Here we have 13 crystals that contain oxygen, and we look for one with a volume per atom of 12.46 Å³, within 0.40 Å³. The volume per atom is calculated for one candidate at a time with TPSS in VASP 6.6.1.

For every candidate, the mean atomic mass is known in advance:

\begin{tabular}{lrr}
\hline
candidate & structure & mean atomic mass (u) \\
\hline
Tl3AsO3 & R3m & 105 \\
SiO2 & P6\_222 & 20 \\
ZnO & rock salt & 41 \\
LaAlO3 & cubic perovskite & 43 \\
HfTiGe2O6 & Fm-3m & 47 \\
YO & rock salt & 52 \\
In6WO12 & R-3 & 56 \\
Hf2N2O & P-3m1 & 80 \\
YAlO3 & R-3c & 33 \\
Ca3SnO & Pm-3m & 51 \\
ZrTiO4 & P-4m2 & 34 \\
AlGaIn2O6 & P-6m2 & 42 \\
Ba2TaBiO6 & Fm-3m & 76 \\
\hline
\end{tabular}

Earlier results tell us something useful about crystals that contain oxygen: when the mean atomic mass is higher, the volume per atom is mostly larger as well. This guides which candidate we pick.

First we calculate YAlO3 and get a volume per atom of 10.19 Å³. Too low. So we look for a higher mean atomic mass and choose LaAlO3, at 43 u. Its result is 10.90 Å³. Following a straight line through the two latest results, we want a mean atomic mass near 65 u. In6WO12, with 56 u, is the closest one left. It gives 12.64 Å³. So the answer is In6WO12, with a value of 12.64 Å³. That took three runs in all.